Among 12 silicon-doped crystals, we look for one with a substitution energy of 1.72 eV, within 0.06 eV. Each candidate is calculated in turn with r2SCAN in the unnamed code. The candidates and their changes in volume per atom, as found in earlier calculations, are these:

| candidate | crystal structure | defect | change in volume (%) |
|---|---|---|---|
| GaIn3As2P2 | R3m | Si-doped, cell of 32 atoms | -0.26 |
| Al5Mo | R-3c | Si-doped, cell of 48 atoms | -0.41 |
| Na7Al3O8 | P-1 | Si-doped, cell of 36 atoms | 1.45 |
| GaInAsP | I2_12_12_1 | Si-doped, cell of 32 atoms | -0.17 |
| La4BiSb | I4mm | Si-doped, cell of 30 atoms | -0.83 |
| Al6Ni2CuPt | P3m1 | Si-doped, cell of 30 atoms | -0.70 |
| AlPt | P2_13 | Si-doped, cell of 32 atoms | -0.23 |
| Al3GaIn2N6 | P3m1 | Si-doped, cell of 36 atoms | 4.47 |
| AlIn5As6 | Cm | Si-doped, cell of 24 atoms | -0.14 |
| HfSn3O8 | C222 | Si-doped, cell of 48 atoms | -2.47 |
| Sc4Ge3 | I-43d | Si-doped, cell of 28 atoms | -0.19 |
| ZnSnP2 | I-42d | Si-doped, cell of 32 atoms | 0.33 |

For silicon-doped crystals, previous calculations show a trend: the change in volume per atom and the substitution energy mostly rise together. A larger change in volume per atom therefore suggests a higher substitution energy. Starting with Si-doped AlIn5As6, we obtain a substitution energy of 1.87 eV. To lower the result, we choose Si-doped GaIn3As2P2, whose change in volume per atom of -0.26 % is smaller. The calculation gives 1.71 eV. The search stops here, since this crystal meets the requirement. It took two runs.